The question is which strain along [001] under uniaxial stress brings the uniaxial stress of Rb2CaMgF6 (Fm-3m) to -0.44 GPa, within 0.09 GPa. Each run uses PET-OMat-S in UPET. Available settings for runs: -1, -0.5, +0.5 and +1 %, and none in between.

A first calculation at -1 % yields -0.98 GPa. It is known that more stretching needs more tensile stress. With the current value too low, the next setting is +0.5 %, giving 0.43 GPa. The last two runs, joined by a straight line, point to about -0.43 %. -0.5 % is the closest available and gives -0.49 GPa. The result lies within tolerance, and the search is complete after three runs.